Which of 12 crystals of space group R-3 has an elastic constant C33 of 46.5 GPa, within 8.0 GPa? To find out, we calculate the elastic constant C33 for one candidate after another with PBE in VASP 6.6.1. Earlier calculations already give the volume per atom of each candidate, as listed in the table below.

```
candidate,volume per atom (Å³)
SnPbBi2O6,17.05
La2SnPbO6,16.57
ZnSnO3,11.93
ZnSiCl6,21.54
BaTiAl2O6,13.87
CaPdBr6,30.02
ZnPbCl6,25.82
Li2MgC2O6,9.66
Al2O3,9.21
MgSnO3,11.70
Sc2AlBiO6,12.67
W3MoO12,14.05
```

Since earlier results for crystals of space group R-3 show that those with a larger volume per atom mostly have a lower elastic constant C33, we let the volume per atom guide which candidate comes next.

A first calculation for Sc2AlBiO6 gives an elastic constant C33 of 209.5 GPa.

That is too high, so a crystal with a larger volume per atom is next: ZnPbCl6, whose volume per atom is 25.82 Å³. It gives 49.7 GPa.

This crystal meets the tolerance, and the search closes after two runs.